An effective electron mass of 0.226 mₑ, within 0.020 mₑ, is looked for among 13 crystals that contain tellurium. Candidates are calculated singly with LDA in PySCF. All structures had been relaxed beforehand, with rev-vdW-DF2. From earlier calculations, the following values of band gap are available for the candidates:

| candidate | structure | band gap (eV) |
|---|---|---|
| Ge2Bi3SbTe8 | Pm | 0.41 |
| GeBiSbTe4 | C2/m | 0.33 |
| W4Te7S | Pm | 0.60 |
| GeBi4Te7 | P-3m1 | 0.36 |
| Ge7SnTe2Se5S | Pm | 0.46 |
| Ge3SnTeSe3 | Pm | 0.43 |
| W3Te5S | Cm | 0.77 |
| Mo4Te7S | Cm | 0.51 |
| Sn4TeSeS2 | Pm | 0.42 |
| WTe2 | R3m | 0.86 |
| Ge3SnTe2S2 | Pm | 0.46 |
| GeBiSbTe4 | R3m | 0.31 |
| W2TeSe3 | P-3m1 | 0.67 |

Among crystals that contain tellurium, a larger band gap has mostly been found together with a larger effective electron mass in earlier results. The choice of the next candidate was guided by this.

First, GeBiSbTe4 (R3m) is tried, giving 0.088 mₑ.

Too low a value is found, so the search moves to a larger band gap. For Ge2Bi3SbTe8, with 0.41 eV, 0.119 mₑ is obtained.

The linear estimate from the last two results is a band gap of about 0.76 eV. The remaining candidate nearest to that is W3Te5S, at 0.77 eV, and it gave 0.871 mₑ.

Too high a value is found, so the search moves to a smaller band gap. For Sn4TeSeS2, with 0.42 eV, 0.213 mₑ is obtained.

This crystal matches the target of 0.226 mₑ within the tolerance and is taken as the result of the search.